Target: a volume per atom of 22.3 Å³, within 0.6 Å³, among 12 crystals of three elements. Each candidate is calculated in turn with r2SCAN in VASP 6.6.1. The mean atomic mass of each candidate is already known and is listed below.

```
candidate          mean atomic mass (u)
CsAu3O2 (P-3m1)                   126.0
Nb2InC (P6_3/mmc)                  78.2
Ge8TeSe7 (C2/m)                    78.8
CuRh2S4 (spinel)                   56.8
Mg3Zr2O7 (Cmc2_1)                  30.6
Y3GaC (Pm-3m)                      69.7
Y3Ga4N7 (C2/m)                     46.0
Mg3Sb2As4 (P-43m)                  68.5
AlAuO2 (P3m1)                      64.0
CdAl2O4 (spinel)                   32.9
Si3Sn4C9 (P3m1)                    41.7
Zn4SeS3 (Cm)                       54.6
```

Among crystals of three elements, a higher mean atomic mass has mostly gone with a larger volume per atom in earlier results. The choice is guided by this.

First candidate: Y3Ga4N7. Result: 12.1 Å³.

To bring the result up, Ge8TeSe7 is calculated next, with a higher mean atomic mass of 78.8 u. It gives 22.7 Å³.

This crystal matches the target, so the search is stopped. Total: two runs.